We searched for the biaxial strain in the (0001) plane that gave LaAlO3 (R-3c) a volume per atom of 10.64 Å³, within 0.03 Å³. The calculations used PBEsol in VASP. Runs were possible only at -2, -1, 0, +1 and +2 %.

A first run at 0 % came out at 10.79 Å³. The current value was too high. The next step followed from the fact that stretching a crystal usually gives it more volume. We chose -1 %. It gave 10.63 Å³. This was within the tolerance. The search stopped. The runs, interpolated, put exactly 10.64 Å³ at about -0.94 %.